**Finding a target transverse speed of sound among crystals that contain copper**

Among 13 crystals that contain copper, I searched for one with a transverse speed of sound within 0.030 km/s of 2.366 km/s, calculating the candidates one at a time with PET-OMat-S in UPET.

I start from the volumes per atom obtained in earlier calculations, which the table below gives for each candidate.

| candidate | volume per atom (Å³) |
|---|---|
| LaCu3Pt2 (P6/mmm) | 17.16 |
| BaGa3Cu (I4mm) | 21.98 |
| Al4CuIr5 (P4/mmm) | 13.62 |
| Al2Cu2Ag (R3m) | 14.56 |
| AlCoCuPt (P4mm) | 12.93 |
| Zr2FeCu3 (R-3m) | 14.79 |
| Mg2InCuS4 (I-42m) | 22.38 |
| AlCu12Sn3 (P-6m2) | 13.95 |
| AlNi2Cu3O6 (C2/m) | 10.81 |
| MnZnAlCu (P4mm) | 13.19 |
| Al4NiCu2Pt (Pmm2) | 13.37 |
| Al2NiCu4 (R3m) | 12.59 |
| AlCuRu (I4mm) | 13.22 |

I relied on a trend seen in earlier results for crystals that contain copper: where the volume per atom is larger, the transverse speed of sound mostly falls.

For the first candidate, AlCu12Sn3, the transverse speed of sound is 2.226 km/s. Too low, so I looked for a smaller volume per atom and took Al2NiCu4 (12.59 Å³). The result is 2.529 km/s. A straight line through the last two results puts the target at a volume per atom of about 13.32 Å³. Of the remaining candidates, Al4NiCu2Pt comes closest (13.37 Å³), and it gives 2.387 km/s. This meets the target: Al4NiCu2Pt gives 2.387 km/s, after three runs in all.